We want the biaxial strain in the (001) plane at which TaNbP2 (Pc) has a volume per atom of 15.9 Å³, to within 0.1 Å³. The runs use PBEsol in GPAW. The available settings are -2, -1, 0, +1 and +2 %. There are no runs at any other setting.

We start at +1 %. That gives 15.7 Å³.

We know that stretching a crystal usually gives it more volume. With the current value too low, that points to +2 %, and the run there gives 15.9 Å³.

This lies within the tolerance of the target, and the search is done.